Search among crystals that contain tantalum for a crystal with a given basal-plane phonon-limited resistivity at 300 K

Among 11 crystals that contain tantalum, a crystal with a basal-plane phonon-limited resistivity at 300 K of 19 μΩ cm, within 1 μΩ cm, was sought. Candidates were calculated one after another using r2SCAN in the unnamed plane-wave code. The following values of Drude plasma energy, one per candidate, came from earlier calculations.

```
candidate         Drude plasma energy (eV)
TaW2 (CdI2 type)                      7.17
TaNbN (P4/nmm)                        5.45
TaB2 (I4_1/amd)                       8.90
TaWSi4 (P4/mmm)                       3.94
Ta3C2 (R-3m)                          5.28
Ta3Mo2 (R-3m)                         5.64
TaWMoN3 (R3)                          6.10
Ta2Al3Co (R-3m)                       3.39
TiTaV2Ge2 (P4mm)                      3.52
TiTaAl2 (P4/mmm)                      5.25
TiTaMo2 (P4mm)                        6.27
```

Among crystals that contain tantalum, a higher Drude plasma energy had mostly gone with a lower basal-plane phonon-limited resistivity at 300 K in earlier results, and the choice was guided by this. For the first candidate, TaW2, the calculated basal-plane phonon-limited resistivity at 300 K was 4 μΩ cm. To bring the value up toward the target, Ta3C2 was taken next for its lower Drude plasma energy of 5.28 eV. The result was 19 μΩ cm. This crystal met the tolerance, and the search ended with it. In total, two runs were made.